I looked for a crystal among 12 crystals of space group Cmmm whose maximum zone-centre phonon frequency without LO shift is 249.8 cm⁻¹ to within 20.0 cm⁻¹, computing one at a time with MACE-MPA-0 in MACE. Earlier calculations give the mean nearest-neighbour distance of each candidate:

```
candidate   mean nearest-neighbour distance (Å)
HfSiO4                                     1.85
PtRuO4                                     1.99
TiGeO4                                     1.93
ZrGeO4                                     1.96
HfGeO4                                     1.95
SrPt3O6                                    2.07
Mg3ZnO4                                    2.12
TiCo2Mo                                    2.62
Si2SnCO8                                   1.69
Ba2CaNb3O9                                 2.21
CsKFe4As4                                  2.57
GePbS2O2                                   2.15
```

Going by past results for crystals of space group Cmmm, those with a larger mean nearest-neighbour distance mostly show a lower maximum zone-centre phonon frequency without LO shift, and the candidate is chosen accordingly.

1. Mg3ZnO4 goes first and gives a maximum zone-centre phonon frequency without LO shift of 533.8 cm⁻¹.
2. Since the value is too high, the next candidate is CsKFe4As4, whose mean nearest-neighbour distance is larger (2.57 Å). Result: 242.1 cm⁻¹.

It matches 249.8 cm⁻¹, which ends the search after two runs.